For AlP (zinc blende), which share of P replaced by As gives a mean nearest-neighbour distance of 2.408 Å within 0.001 Å? Calculations with GFN1-xTB in tblite answer this. Runs are possible at 0, 25, 50 and 75 % only.

Start at 75 %. Result: 2.389 Å. Run one was made at an extreme setting and came out too low. That leaves settings on one side only. 25 % is next, with a result of 2.398 Å. The change helped but fell short. A run further out, at 0 %, gives 2.408 Å. This falls within the tolerance, and the search is done.

The table gives every run described above, in order of execution.

| share replaced (%) | mean nearest-neighbour distance (Å) |
|---|---|
| 75 | 2.389 |
| 25 | 2.398 |
| 0 | 2.408 |